### Which of the crystals of four elements has the wanted maximum zone-centre phonon frequency without LO shift?

This search goes through 10 crystals of four elements, calculating one maximum zone-centre phonon frequency without LO shift at a time with PBE in GPAW 26.7.0, until one comes within 30.00 cm⁻¹ of 203.58 cm⁻¹.

For each candidate we already have the volume per atom from previous calculations:

```
candidate    structure  volume per atom (Å³)
Mg2Zn2TeSe3       Fmm2                  26.7
NbCrCN            P3m1                   9.7
Ba2ZnSeO6        Fm-3m                  13.2
Rb2KScH6         Fm-3m                  19.3
K2Ca2AsP          P4mm                  32.9
Ba2SnPbO6        Fm-3m                  15.4
K3NaCr2O8        P-3m1                  16.7
ZrTiGe2O6         Amm2                  13.8
Ge2BiSbTe5          Cm                  32.8
Rb2NaFeF6        Fm-3m                  16.1
```

Among crystals of four elements, earlier results suggest that the maximum zone-centre phonon frequency without LO shift is mostly lower when the volume per atom is larger. The search makes use of this trend.

The search starts with K3NaCr2O8, which gives 948.36 cm⁻¹.

Since the result is above the target, we look for a larger volume per atom. Ge2BiSbTe5, at 32.8 Å³, gives 161.24 cm⁻¹.

Too low. The next choice is Mg2Zn2TeSe3, with a smaller volume per atom of 26.7 Å³, and it yields 285.72 cm⁻¹.

After three runs, the search ends without a match. From the results so far and the rule that guided the search, the crystal we are looking for should have a volume per atom between 26.7 Å³ and 32.8 Å³. However, none of the untried candidates falls in that range. The closest result was that of Ge2BiSbTe5, at 161.24 cm⁻¹.